The density of ThCr2Ge2 (I4/mmm) is to reach 8.98 g/cm³, within 0.03 g/cm³, by a suitable choice of pressure. Calculations with PBEsol in the unnamed plane-wave code find it. We may compute the crystal at 0, 2.5, 5 and 7.5 GPa and at no other setting.

We begin at 5 GPa and obtain 9.34 g/cm³.

The value is too high. We know that pressure raises the density, so 0 GPa is the setting to try, and it yields 8.99 g/cm³.

This lies within the tolerance, so the search ends after two runs.